Crystals of space group I-42m screened for a target formation energy

One candidate at a time, r2SCAN calculations in the unnamed plane-wave code are used to find which of 11 crystals of space group I-42m reaches a formation energy of −0.730 eV/atom, to within 0.100 eV/atom.

Values of volume per atom for the candidates are known from earlier calculations and are given in the following table.

```
candidate,volume per atom (Å³)
SrZrAl2O6,10.14
BaZr2SnO6,14.35
Mg2AlAgTe4,32.26
CdAu2SiTe4,30.90
Cu2HgGeTe4,28.68
Nb3P,16.48
Zr2TiSnO8,11.02
Zr2GeSnO8,10.92
LaScGa2O6,10.97
Hf3SnO8,11.21
Ca2GaAgSe4,29.98
```

In earlier results for crystals of space group I-42m, the formation energy is mostly higher where the volume per atom is larger. This was taken as a guide for the search among crystals of space group I-42m.

Starting with Zr2TiSnO8, a formation energy of −3.076 eV/atom is obtained. Since the result is too low, Cu2HgGeTe4 follows, its volume per atom being larger at 28.68 Å³. It gives −0.148 eV/atom. The value exceeds the target. A smaller volume per atom is chosen, that of Nb3P (16.48 Å³), giving −0.683 eV/atom. This result meets the target of −0.730 eV/atom, so the crystal sought has been found, after three runs.